Which of 12 films with (10-10) faces has an ionisation energy of 7.3 eV, within 0.2 eV? The ionisation energy is calculated for one candidate at a time with PBE0@PBE in GPAW 26.7.0. Before these calculations, all structures had been relaxed with PBEsol. Earlier calculations give the following values of band gap for the candidates.

| candidate | crystal structure | film | band gap (eV) |
|---|---|---|---|
| Ga3AsP2(10-10) | – | 10 Å, As at the surface | 2.31 |
| AlN(10-10) | wurtzite | 5.4 Å | 4.53 |
| NaSrAs(10-10) | P-62m | 13.5 Å | 1.69 |
| YF3(10-10) | P-3m1 | 10.2 Å | 10.00 |
| MgS(10-10) | P6_3mc | 6.9 Å | 4.81 |
| CsMgCl3(10-10) | P6_3/mmc | 18.7 Å | 7.19 |
| AlInO3(10-10) | P6_3/mmc | 8.5 Å | 3.75 |
| ZnTe(10-10) | wurtzite | 3.7 Å | 3.79 |
| Cd4TeSe3(10-10) | – | 15 Å, Te at the surface | 1.96 |
| K2Sn2SbAs(10-10) | – | 7 Å, Sb at the surface | 1.40 |
| NaS(10-10) | P-62m | 4.4 Å | 3.02 |
| BaCl2(10-10) | P-62m | 13.8 Å | 6.85 |

In earlier results for films with (10-10) faces, those with a larger band gap were mostly the ones with a higher ionisation energy. This is used to pick the next candidate.

A first calculation, for Ga3AsP2(10-10), yields an ionisation energy of 5.5 eV. The next candidate, AlN(10-10), has a larger band gap (4.53 eV), as the last result was too low. It gives 7.0 eV. From a linear estimate through the last two results, the target lies near a band gap of 4.97 eV. The closest remaining candidate is MgS(10-10), at 4.81 eV, which gives 7.3 eV. That is close enough to 7.3 eV, so the search stops after three runs.